This record follows a search for the pressure that brings the maximum zone-centre phonon frequency without LO shift of AlH3 (R-3c) to 1946.5 cm⁻¹, within 2.0 cm⁻¹. All runs used PBEsol in VASP 6.6.1. Results can be looked up for the settings 0, 1.5, 3, 4.5 and 6 GPa, but not for any intermediate setting.

A first calculation at 0 GPa yields 1938.0 cm⁻¹.

The first run was made at an extreme setting, and the result was below the target. Only one side of the range is left to try. With 1.5 GPa the value is 1947.6 cm⁻¹. This is within the tolerance, so the search stops here.